This search asks which biaxial strain in the (11-20) plane gives HfMo5CN5 (P3m1) a mean nearest-neighbour distance of 2.1377 Å, with a tolerance of 0.0020 Å. The answer comes from a series of calculations with PET-OMAD-S in UPET. Only -4.5, -3, -1.5 and 0 % are available as settings for the runs, and any answer must be chosen from among them.

Our first calculation, at 0 %, yields 2.1688 Å.

Since the result so far is too high and since stretching a crystal usually moves its atoms apart, the sensible next step is -1.5 %. Running it gives 2.1529 Å.

From a linear estimate based on the latest two runs, the target should be reached at about -2.9 %. We choose -3 % as the nearest setting and obtain 2.1371 Å.

That result is close enough to the target, 2.1377 Å, and the search ends after three runs.